This section describes a search: at which share of Ga replaced by Al does the lattice parameter b of GaInN2 (Cm) come to 3.3565 Å, within 0.0040 Å? The calculations were done with PET-OMat-S, using UPET. For this question the available settings are 0, 33.3, 66.7 and 100 %. Intermediate values cannot be run.

Our starting point is 66.7 %, which gives 3.3450 Å. Too low so far. We need a second point to see the trend, and a run at 100 % gives 3.3260 Å. From the last two runs, a linear estimate gives about 47 %. At 33.3 %, the nearest available setting, the result is 3.3645 Å. Settings 33.3 % and 66.7 % bracket the target of 3.3565 Å, but neither result lies within the tolerance, and there is no available setting between them. The best we can report is 33.3 %, which gave 3.3645 Å. Linear interpolation between the two places the target at about 47 %.